# Searching calcium-doped crystals that contain oxygen for a wanted change in volume per atom

I looked for a crystal among 13 calcium-doped crystals that contain oxygen with a change in volume per atom of -1.4 % within 0.2 %, calculating one candidate at a time with PET-OMat-S in UPET 0.3.1. For each candidate, the distance to the site's neighbours is known from previous calculations:

| candidate | crystal structure | defect | mean distance to neighbours (Å) |
|---|---|---|---|
| SrHfO3 | I4/mcm | Ca-doped, cell of 30 atoms | 2.703 |
| Sr6TaO8 | Fm-3m | Ca-doped, cell of 30 atoms | 2.494 |
| ZrFe2PbO6 | R3 | Ca-doped, cell of 40 atoms | 2.430 |
| RbYO2 | R-3m | Ca-doped, cell of 28 atoms | 2.432 |
| Gd2O3 | Ia-3 | Ca-doped, cell of 40 atoms | 2.403 |
| NaNO3 | R-3c | Ca-doped, cell of 40 atoms | 2.380 |
| LiLa2FeO6 | R-3 | Ca-doped, cell of 40 atoms | 2.651 |
| LiCoO2 | R-3m | Ca-doped, cell of 28 atoms | 2.222 |
| Ba3SrNb2O9 | P-3m1 | Ca-doped, cell of 30 atoms | 2.934 |
| ScNbO4 | P2/c | Ca-doped, cell of 24 atoms | 2.316 |
| Sr2TiReO6 | Fm-3m | Ca-doped, cell of 40 atoms | 2.785 |
| LaNiO3 | R-3c | Ca-doped, cell of 40 atoms | 2.651 |
| Y2Ge2O7 | C2/m | Ca-doped, cell of 33 atoms | 2.427 |

Earlier results for calcium-doped crystals that contain oxygen point to a rule that holds for most of them: a larger distance to the site's neighbours goes with a smaller change in volume per atom. The candidates were picked on that basis. For Ca-doped SrHfO3, the first candidate, the result is -0.9 %. The value is too high, so a larger distance to the site's neighbours is needed. Ca-doped Sr2TiReO6, at 2.785 Å, gives -0.5 %. Contrary to expectation from distance to the site's neighbours, the result for Ca-doped Sr2TiReO6 lies further from the target. The search continues with another candidate. Since the value is too high, the next choice is Ca-doped Ba3SrNb2O9, whose distance to the site's neighbours is larger at 2.934 Å. The result is -1.2 %. This is the crystal I was looking for, so the search ends here.